### Looking through crystals of three elements for a wanted mean nearest-neighbour distance

Using r2SCAN in VASP, calculate the mean nearest-neighbour distance of 14 crystals of three elements one by one until one comes to 1.943 Å within 0.030 Å.

Known mean atomic mass for all candidates:

```json
[
  {"candidate": "ZrNb3C4 (R-3m)", "mean atomic mass (u)": 52},
  {"candidate": "Si2GeC (I-42d)", "mean atomic mass (u)": 35},
  {"candidate": "TaCrN2 (Imm2)", "mean atomic mass (u)": 65},
  {"candidate": "HfAlCo2 (P4/mmm)", "mean atomic mass (u)": 81},
  {"candidate": "TaRuW (Amm2)", "mean atomic mass (u)": 155},
  {"candidate": "AlFe5Si4 (P4/mmm)", "mean atomic mass (u)": 42},
  {"candidate": "Zr3Hf2C5 (R-3m)", "mean atomic mass (u)": 69},
  {"candidate": "K3AuO (Pm-3m)", "mean atomic mass (u)": 66},
  {"candidate": "Nb3BC (Pmc2_1)", "mean atomic mass (u)": 60},
  {"candidate": "TaW2B6 (R-3m)", "mean atomic mass (u)": 68},
  {"candidate": "Nb2Co3Ru (P6_3/mmc)", "mean atomic mass (u)": 77},
  {"candidate": "ZrTaB2 (P4/mmm)", "mean atomic mass (u)": 73},
  {"candidate": "Li3PS4 (I-42m)", "mean atomic mass (u)": 23},
  {"candidate": "Al4PN3 (Cm)", "mean atomic mass (u)": 23}
]
```

Guide for the search: among crystals of three elements, the mean atomic mass and the mean nearest-neighbour distance have mostly risen together in earlier results, a higher mean atomic mass going with a larger mean nearest-neighbour distance. Began with TaRuW and got 2.681 Å. That is above the target. Moved to a lower mean atomic mass with K3AuO, at 66 u. Result: 2.831 Å. K3AuO breaks the rule of thumb, moving away from the target. So the mean atomic mass does not settle the matter by itself. Carrying on. Result above target. Next candidate Al4PN3, whose mean atomic mass of 23 u is lower. It gives 1.956 Å. This meets the target. Crystal Al4PN3, result 1.956 Å, total three runs.